# The hunt through crystals of space group P3m1 for a given density

The goal is a crystal with a density of 6.30 g/cm³, within 0.10 g/cm³, from a pool of 9 crystals of space group P3m1. Calculations with PBE, run in VASP, check the candidates one by one.

The mean atomic mass of every candidate is already known and listed below.

| candidate | mean atomic mass (u) |
|---|---|
| WSi2GeO8 | 37 |
| Si2Ge3Sn7 | 92 |
| B2SbP3 | 39 |
| Ga3CoCu | 66 |
| Ti3SnO8 | 33 |
| Ba2SO | 81 |
| MgHg2SeS2 | 95 |
| MoSiN2 | 38 |
| Pb2SbCl | 143 |

Among crystals of space group P3m1, a higher mean atomic mass has mostly gone with a higher density in earlier results, and the search uses this to pick candidates.

Calculated first, WSi2GeO8 yields a density of 2.92 g/cm³. The result lies below the target. We move to a crystal with a higher mean atomic mass, MgHg2SeS2 (95 u), and get 5.85 g/cm³. The value falls short, which calls for a higher mean atomic mass. Next comes Pb2SbCl, with 143 u, and it yields 6.29 g/cm³. That is close enough to the target to end the search, after three runs, with this crystal.